Reaching a target Fermi velocity in NbMoN2 (P3m1) through the pressure

The task is to find the pressure that gives NbMoN2 (P3m1) a Fermi velocity of 3.10 ×10⁵ m/s within 0.01 ×10⁵ m/s. Each run is a PBEsol calculation in Quantum ESPRESSO. The set of possible settings is fixed: 0, 4, 8 and 12 GPa.

Starting at 0 GPa, the result is 3.18 ×10⁵ m/s. The opening run was at the limit of the settings and gave too high a value. All other settings are therefore on the same side, and 8 GPa came next. It returned 3.09 ×10⁵ m/s. That meets the target within the tolerance, and the search ends there.